Task for GaCo (CsCl type): tune the biaxial strain in the (111) plane until the Fermi velocity hits 2.567 ×10⁵ m/s, within 0.005 ×10⁵ m/s. All runs use OFR2 in VASP. We can run the calculations only at -1.5, -0.75, 0, +0.75 and +1.5 %.

We start at 0 % and get 2.599 ×10⁵ m/s. Above target, direction unknown. Second run at +1.5 %: 2.537 ×10⁵ m/s. Drawing a straight line through the last two points puts the target near +0.77 %. At +0.75 %, the nearest option, we obtain 2.567 ×10⁵ m/s. This meets the target of 2.567 ×10⁵ m/s, so no further runs are needed.

The following table collects the runs above in chronological order.

```
strain (%)	mean Fermi velocity (×10⁵ m/s)
0	2.599
1.5	2.537
0.75	2.567
```